The question was which of 17 crystals that contain rubidium had an effective hole mass of 1.76 mₑ, within 0.07 mₑ. We calculated the effective hole mass one candidate at a time, with r2SCAN in GPAW 26.7.0.

Here is the band gap for each candidate, as known from earlier calculations.

```
candidate           structure  band gap (eV)
Cs3RbH4                 Pm-3m          2.189
RbPbBr3      cubic perovskite          1.977
RbNaH2                 P4/mmm          2.504
Rb2Pt3Se2S2              Cmmm          1.417
RbTlH2                 P4/mmm          0.676
Rb2AgSbCl6              Fm-3m          1.565
RbBSe3                 P2_1/c          1.883
RbScHf2O6                Amm2          3.931
Rb4MoS4                 P-43m          0.829
Cs3RbAu4                Im-3m          0.789
RbZn2BCl2O3               R32          4.357
Rb2AgBiCl6              Fm-3m          2.116
Rb2CuSbCl6              Fm-3m          0.832
CsRb3H4                 Pm-3m          2.862
RbI                 rock salt          4.453
RbAgCl2                 P-3m1          3.087
RbZn2BO3F2                R32          4.015
```

Earlier results for crystals that contain rubidium showed that those with a larger band gap mostly had a larger effective hole mass. We used that to guide the choice. We picked RbAgCl2 to start with, and it came out at 1.66 mₑ. That was too low, so the next crystal had a larger band gap. It was RbScHf2O6, with 3.931 eV, and it gave 1.78 mₑ. This was the crystal we wanted, so we stopped there.